## Finding a wanted band gap among crystals of space group R3

This section searches 9 crystals of space group R3 for a crystal with a band gap of 2.72 eV, allowing a deviation of 0.10 eV. Calculations with optB88-vdW in VASP are carried out for one candidate after another.

From earlier calculations, the volume per atom is known for every candidate. The values are shown below.

```
candidate  volume per atom (Å³)
TaWMoN3                   10.52
KLiNb2O6                  12.74
LiNb2AgO6                 11.95
Li2NbBiO6                 11.97
Li2NbPO6                   9.62
Li2NbSbO6                 11.39
SiGe                      20.08
NaLiNb2O6                 11.72
Ru4Si3Ge                  13.83
```

Earlier results for crystals of space group R3 show that those with a larger volume per atom mostly have a smaller band gap. This guides the choice of candidates. Starting with Li2NbSbO6, the search obtains a band gap of 2.90 eV. Since the result is above the target, a crystal with a larger volume per atom is chosen next. This is NaLiNb2O6, whose volume per atom is 11.72 Å³, and its result is 3.08 eV. Contrary to the rule of thumb, NaLiNb2O6 gives a value further from the target. This shows that the volume per atom does not decide the outcome alone, and the search goes on. Because the last result is too high, the search moves to a crystal with a larger volume per atom, namely KLiNb2O6 (12.74 Å³). The result is 2.77 eV. After three runs, KLiNb2O6 is found to meet the target, with a calculated value of 2.77 eV.